We're looking among 14 crystals of space group P2/m for one with a formation energy of -1.4778 eV/atom, give or take 0.0800 eV/atom. Each candidate is calculated with PW91 in SIESTA 5.4.2, one after the other.

So before starting, here is the volume per atom of each candidate, as found in earlier calculations.

| candidate | volume per atom (Å³) |
|---|---|
| ZrTa2NbN4 | 11.2 |
| TiNb2N3 | 10.5 |
| Ta2NbWSe8 | 22.1 |
| HfTa2NbN4 | 11.1 |
| Zr2TiN3 | 11.5 |
| Ta2NbWS8 | 19.2 |
| Ta2NbWO8 | 11.8 |
| Al3Cu2Ru5 | 13.4 |
| Cr7W | 12.3 |
| GaInCu2O4 | 12.9 |
| ReW3 | 15.9 |
| TaW5 | 16.5 |
| AlInCu2O4 | 12.2 |
| ScInCu2O4 | 13.8 |

We can lean on what is known for crystals of space group P2/m. There, those with a larger volume per atom have mostly shown a higher formation energy, and this guides the choice. We start with ZrTa2NbN4, and its formation energy comes out at -1.3749 eV/atom. Since that's too high, we look for a smaller volume per atom. For TiNb2N3 the volume per atom is 10.5 Å³, and the result is -1.4828 eV/atom. So this crystal is the match, and the search ends after two runs.